# Screening crystals of space group F-43m by density

The question here is which of 10 crystals of space group F-43m has a density of 11.656 g/cm³, within 0.100 g/cm³. We calculate the density one candidate at a time, with PBE in CP2K.

The table below lists the mean atomic mass of each candidate, which is already known.

```
candidate,mean atomic mass (u)
GaFeNiPt,94.84
KLaMgMoO6,39.43
TaZnSbO6,51.56
BaNaHfBiO6,64.38
BaSrTiRuO6,46.99
Li2AlPd,36.82
Li2PtSb,82.68
CaTaSbO6,48.75
CsLaTiNbO6,50.86
CaLaTiAlO6,34.98
```

In earlier results for crystals of space group F-43m, the density was mostly higher where the mean atomic mass was higher. We use that to pick the next candidate. Our first calculation is for Li2AlPd, with a result of 4.279 g/cm³. Since we fell short, the next choice is Li2PtSb, with a higher mean atomic mass of 82.68 u. Its result is 8.421 g/cm³. The result is below the target. Next is GaFeNiPt, whose mean atomic mass is higher at 94.84 u, and it comes out at 11.616 g/cm³. The result lies within the tolerance, which makes this crystal the answer.